### Finding the share of Nb replaced by Zr that gives ScTaNb2Re2 (Imm2) a chosen lattice parameter b

This record follows a search for the share of Nb replaced by Zr that brings the lattice parameter b of ScTaNb2Re2 (Imm2) to 5.4850 Å, within 0.0040 Å. All runs used r2SCAN in the unnamed code. Calculations are available only at the following settings: 0, 8.33, 12.5 and 25 %.

Starting at 0 %, we obtain 5.4497 Å. With the first run at the edge of the range and its value too low, there is just one direction left. We continue with 8.33 % and obtain 5.4767 Å. From a linear estimate based on the last two runs, the target should lie at about 10.9 %. Running at 12.5 %, the closest available setting, gives 5.4867 Å. This is within the tolerance, so the search stops here.